**Screening crystals that contain indium by effective electron mass**

Question: which of 13 crystals that contain indium reaches an effective electron mass of 0.257 mₑ, within 0.010 mₑ? I answer it one calculation at a time, with PBE in GPAW 26.7.0. All structures had been relaxed with LDA first. Each candidate's band gap, taken from earlier calculations, is shown below.

```
candidate	band gap (eV)
ScAl2InN4 (P3m1)	1.664
ScAlInN3 (P3m1)	1.721
AlIn3O6 (R3)	2.002
Al2GaInSe6 (Cm)	1.437
Al3InO6 (R3)	3.939
AlGa2InO6 (R3)	2.955
GaIn5P6 (Pm)	0.816
AlGaIn4N6 (P3m1)	0.373
In4AsP3 (Amm2)	0.547
Ga3InO6 (R3)	2.448
ScInN2 (P3m1)	1.632
ScInN2 (Cm)	1.517
InBN2 (P3m1)	0.873
```

My choice follows earlier results for crystals that contain indium, in which the effective electron mass is mostly larger where the band gap is larger.

I start with Al2GaInSe6. Its effective electron mass comes out at 0.230 mₑ.

Below target. The next choice is ScInN2 (P3m1), with a larger band gap of 1.632 eV, giving 0.212 mₑ.

Against expectation, ScInN2 (P3m1) ends up further from the target. Other things besides the band gap matter. I carry on. Since the value is below the target, a crystal with a larger band gap comes next. AlIn3O6, whose band gap is 2.002 eV, yields 0.224 mₑ.

Linear estimate: the target lies near a band gap of 3.019 eV. The closest remaining candidate is AlGa2InO6 (2.955 eV), which gives 0.261 mₑ.

That is the crystal sought. I needed four runs to find it.